The question considered here is at which strain along [1-100] under uniaxial stress the uniaxial stress of VSnS4 (P-3m1) reaches 2.58 GPa, to within 0.30 GPa. It is answered by calculations with LDA in CP2K. Only the settings -2, -1, +1 and +2 % are accessible to calculation.

At −1 %, the starting point, the result is −1.29 GPa.

The value obtained so far is too low. Since more stretching needs more tensile stress, the next run is made at +2 %, which gives 2.44 GPa.

The deviation from the target is within the tolerance, and the search ends here.